The task is to find, among 13 crystals of space group Pm that contain germanium, one with a density of 6.44 g/cm³ within 0.20 g/cm³. The density is calculated with PBE in CP2K, candidate by candidate. The mean atomic mass is available for all candidates:

| candidate | mean atomic mass (u) |
|---|---|
| Ti3TaSi3Ge | 60 |
| Co3PtGe4 | 83 |
| CoPtSiGe | 89 |
| Si3GeSnC3 | 39 |
| SiGe2Sn | 73 |
| Si2GeC | 35 |
| Ni3Pd3SiGe2 | 74 |
| Si5Ge3 | 45 |
| Nb2W2Si7Ge | 69 |
| Si4GeSnC2 | 41 |
| Co3PdSi2Ge2 | 61 |
| NbSi2Ge4Pb | 81 |
| SiGe5P8 | 46 |

Earlier results for crystals of space group Pm that contain germanium show that those with a higher mean atomic mass mostly have a higher density. This guides the choice. We start with Si5Ge3. Its density comes out as 3.44 g/cm³. The value falls short, so we choose a higher mean atomic mass. Nb2W2Si7Ge, with 69 u, gives 7.88 g/cm³. A linear estimate from the last two results places the target near a mean atomic mass of 61 u. The closest remaining candidate is Co3PdSi2Ge2, at 61 u, which gives 7.49 g/cm³. The result is above the target, so the next candidate has a lower mean atomic mass. Ti3TaSi3Ge, at 60 u, gives 6.52 g/cm³. This is the crystal that was looked for, and the search ends.